The target is a volume per atom of 16.945 Å³ for Cs2ZrZn3F12 (R-3m), within 0.030 Å³, and the setting to be found is the biaxial strain in the (0001) plane. All runs use r2SCAN in GPAW. The available settings are limited to 0, +1.2, +2.4 and +3.6 %, and no runs are possible between or beyond them.

We start at +3.6 %, which gives 17.611 Å³. With the result too high, the choice of the next setting follows from the fact that stretching a crystal usually gives it more volume. Running +2.4 % gives 17.394 Å³. The straight line through the last two points crosses the target at about -0.1 %. Running at 0 %, the closest available setting, gives 16.948 Å³. This is within the tolerance, so the search ends here after three runs.